The question was at which share of W replaced by Mo the lattice parameter a of WSiGe (I4mm) reaches 3.253 Å, to within 0.001 Å. I've tried to answer it with PBEsol calculations in the unnamed code. We can run at 0, 25, 50, 75 and 100 %, but not at anything in between or beyond those.

At 100 %, the starting point, the result was 3.244 Å.

The opening run took the setting at one limit of the range and fell short. Every remaining candidate therefore lay on one side, and 75 % came next, giving 3.248 Å.

A straight line through the last two runs reaches the target at about 44 %. The nearest available setting is 50 %, which gave 3.250 Å.

Since the value moved towards the target without reaching it, I carried on in the same direction to 25 %, which gave 3.253 Å.

That falls within the tolerance, so no further runs were needed.

In case it's useful, here is the full set of runs, in the order they were done.

```
share replaced (%)  a (Å)
100                 3.244
75                  3.248
50                  3.250
25                  3.253
```